The task was to identify which of 9 crystals that contain ruthenium has a net spin moment per atom of 1.39 μB within 0.05 μB. The net spin moment per atom was computed successively for individual candidates with PBE in GPAW.

As a starting point, the table below lists the density of states near the Fermi level of each candidate as obtained in earlier calculations.

| candidate | DOS within 0.2 eV of the Fermi level (states/eV per atom) |
|---|---|
| TiTaCoRu (P4mm) | 0.668 |
| CaRu2SnO6 (R32) | 0.605 |
| Co5Ru (P2/m) | 1.392 |
| Ba2RuPbO6 (C2/m) | 0.325 |
| TiCoCuRu (P4mm) | 1.095 |
| NbRuPb2O6 (P4/mmm) | 0.281 |
| TaRuPb2O6 (Fm-3m) | 0.337 |
| Co8RhRu (P3m1) | 1.016 |
| NiCu3Ru2 (P-3m1) | 1.069 |

Earlier results establish a tendency within crystals that contain ruthenium: those with a higher density of states near the Fermi level mostly have a larger net spin moment per atom. The candidates were chosen with this in mind.

The calculation for NbRuPb2O6, taken first, gives 0.11 μB.

Since the result is too low, Co5Ru, whose density of states near the Fermi level is higher at 1.392 states/eV per atom, was calculated next, giving 1.40 μB.

With 1.40 μB, Co5Ru meets the target of 1.39 μB after two runs.